## Target volume per atom of Mg2SiO4 (I4/mmm): scan over pressure

The aim was to find the pressure at which the volume per atom of Mg2SiO4 (I4/mmm) reached 8.88 Å³, within 0.04 Å³. This was answered with PET-OMAD-S calculations in UPET. Runs were possible only at the following settings: 0, 2.5, 5 and 10 GPa.

At 0 GPa, the first run gave 9.17 Å³.

The result up to this point was too high, and pressure lowers the volume per atom. The search therefore went on with 2.5 GPa, which gave 9.06 Å³.

From the last two runs, a linear estimate pointed to about 6.6 GPa. At 5 GPa, the nearest setting available, the result was 8.95 Å³.

The right way, but not far enough: a run at 10 GPa, further along, gave 8.75 Å³.

Neither 5 GPa nor 10 GPa, adjacent among the available settings, gave a result within the tolerance, although 8.88 Å³ lay between their results. Interpolating linearly between the two suggested about 6.7 GPa. The better result came from 5 GPa, with 8.95 Å³.

All runs described above are listed below in the order in which they were made.

| pressure (GPa) | volume per atom (Å³) |
|---|---|
| 0 | 9.17 |
| 2.5 | 9.06 |
| 5 | 8.95 |
| 10 | 8.75 |